At which biaxial strain in the (100) plane does the strain normal to the plane of Si2GeN4 (Pm) come to -1.146 %, within 0.100 %? We answer this with MACE-MPA-0 calculations in MACE. Runs are possible only at -1.5, -0.75, +0.75 and +1.5 %.

Starting at -1.5 % gives 1.123 %. It is known that a crystal that is stretched in a plane usually gets thinner across it. With the value too high, the next setting is -0.75 %, and it gives 0.558 %. A straight line through the last two results meets the target at about +1.51 %, so we run at the nearest available setting, +1.5 %, and get -1.099 %. The target, -1.146 %, is met within tolerance. Search complete.